**Finding the pressure that gives CoRuSi4 (R-3m) the wanted density**

At which pressure does the density of CoRuSi4 (R-3m) come to 5.60 g/cm³, within 0.01 g/cm³? Calculations with PET-OMat-S in UPET answer this. Only the settings 0, 2.5, 5 and 7.5 GPa can be used for the calculations.

A first run at 0 GPa gives 5.37 g/cm³. So far the result is too low. It is known that pressure raises the density, and this points to 2.5 GPa as the next setting. That run gives 5.45 g/cm³. Drawing a straight line through the last two results gives about 7.2 GPa for the target. The closest setting that can be run is 7.5 GPa. It gives 5.60 g/cm³. That result is close enough to 5.60 g/cm³, and the search stops.

The runs discussed so far are summarized below, in the sequence in which they were performed.

| pressure (GPa) | density (g/cm³) |
|---|---|
| 0 | 5.37 |
| 2.5 | 5.45 |
| 7.5 | 5.60 |